This search looks for the biaxial strain in the (100) plane that gives Ga2Tl2Te3Se (Fmm2) a volume per atom of 28.87 Å³, within 0.07 Å³. All runs use PBEsol in GPAW 26.7.0. The available settings are -1, 0, +1 and +2 %, and no others can be run.

The first result, at 0 %, is 28.41 Å³. We know that stretching a crystal usually gives it more volume. With the current value too low, that points toward +2 %, which comes out at 29.29 Å³.

A linear estimate based on the last two runs lands at about +1.0 %. The run at the nearest setting, +1 %, gives 28.84 Å³. With that, the result is inside the tolerance and no further runs are needed.